Matching a required minimum direct gap of SiGe5N8 (F-43m) through the strain along [001] under uniaxial stress

This search looked for the strain along [001] under uniaxial stress that gave SiGe5N8 (F-43m) a minimum direct gap of 2.992 eV, within 0.007 eV. The minimum direct gap was calculated with HSE06@PBE, using GPAW 26.7.0. The crystal structures used here had been relaxed beforehand with PBE. We were able to run the calculations at 0, +0.5, +1 and +1.5 % and at no other settings.

At 0 %, the first calculation gave 3.038 eV.

The value from the first run was too high, and that run had been made at one end of the range of settings. This left only settings on one side, and of these +0.5 % was run next, giving 2.990 eV. This was within the tolerance of the target, so the search ended.